Al2B3P2N3 (Cm): adjusting pressure to reach a required band gap

At which pressure does the band gap of Al2B3P2N3 (Cm) reach 1.071 eV, within 0.020 eV? This is answered by calculations with LAK in VASP 6.6.1. Before these calculations, the structures had been relaxed with a different method, r2SCAN. Runs can be carried out at 0, 5, 10, 15 and 20 GPa, and at no other setting.

The first run, at 20 GPa, gives 0.934 eV. An extreme setting was used first, and the value it produced is below the target. Because no setting lies further out, the search proceeds inward to 15 GPa, which gives 1.061 eV. The target is reached at 15 GPa, with 1.061 eV, after two runs in total.